Target: a minimum direct gap of 1.08 eV for MoBr2O2 (single layer), within 0.01 eV, reached by adjusting the biaxial strain in its plane. Method: optB88-vdW, in SIESTA. The possible settings for a run are limited to -0.5, 0, +0.5 and +1 %, so the answer has to be found among these values.

The first run, at 0 %, gives 0.89 eV.

The result falls short of the target. With only one run the direction is unclear, so −0.5 % is tried as a second point and gives 0.80 eV.

Assuming a straight-line dependence through the last two runs, the target would be met at about +1.06 %. At +1 %, the nearest available setting, the result is 1.08 eV.

With this the target of 1.08 eV is met within the tolerance, and the search is complete.

For reference, every run from the steps above is collected here in the order it was made.

| strain (%) | minimum direct gap (eV) |
|---|---|
| 0 | 0.89 |
| −0.5 | 0.80 |
| 1 | 1.08 |